We want the biaxial strain in the (100) plane at which Sn2TeSe (P4/mmm) has a mean nearest-neighbour distance of 3.1130 Å, within 0.0006 Å. To find it, runs are made with r2SCAN in VASP. Only the settings 0, +0.75, +1.5 and +2.25 % are available for calculation.

The first run, at 0 %, gives 3.1007 Å.

So far the result is too low. Given that stretching a crystal usually moves its atoms apart, the setting on the side indicated is +1.5 %, and it yields 3.1082 Å.

Drawing a straight line through the last two results, we expect the target at about +2.46 %. The nearest setting we can use is +2.25 %. It gives 3.1126 Å.

This is within the tolerance of the target, and the search is complete.